# A search of films with (11-20) faces for a given electron affinity

Which of 13 films with (11-20) faces reaches an electron affinity of 3.50 eV, within 0.10 eV? Candidates are calculated one after another with HSEsol in VASP 6.6.1. Structural relaxation was done separately, with PBEsol, before these runs.

For each candidate, the band gap is available from earlier calculations. The values are as follows.

```
candidate,crystal structure,film,band gap (eV)
ZnHgSeS(11-20),P3m1,6.0 Å,2.467
Ga4InSbAs4(11-20),R3m,6.2 Å,0.703
Cd2HgTe2Se(11-20),P3m1,6.7 Å,1.942
AlIn2Sb2As(11-20),P3m1,4.4 Å,1.964
TiSiC2(11-20),P3m1,4.9 Å,1.202
BiSb(11-20),R3m,8.9 Å,0.312
Na4H2ICl(11-20),–,"7 Å, I at the surface",4.268
KNaI2(11-20),R-3m,9.4 Å,4.399
MgZn2S3(11-20),R3m,7.7 Å,3.983
In3As2P(11-20),P3m1,8.5 Å,1.638
ScInN2(11-20),P3m1,7.1 Å,2.333
BaAgBi(11-20),P6_3/mmc,4.9 Å,1.258
Si5Sn(11-20),P3m1,"4.0 Å, H-capped",2.739
```

In earlier results for films with (11-20) faces, the band gap and the electron affinity mostly move in opposite directions. A candidate with a larger band gap is therefore expected to have a smaller electron affinity.

Candidate one, BaAgBi(11-20), yields 2.70 eV. The value is too low. BiSb(11-20), whose band gap is smaller at 0.312 eV, gives 4.29 eV. From a straight line through the last two points, the target lies at a band gap of roughly 0.782 eV. Ga4InSbAs4(11-20), with 0.703 eV, comes closest and gives 4.61 eV. For Ga4InSbAs4(11-20), the result departs from the target despite its band gap. The search goes on. To bring the value down, TiSiC2(11-20) (band gap 1.202 eV, so larger) is tried: 3.48 eV. This is close enough to 3.50 eV. The crystal sought has been found after four runs.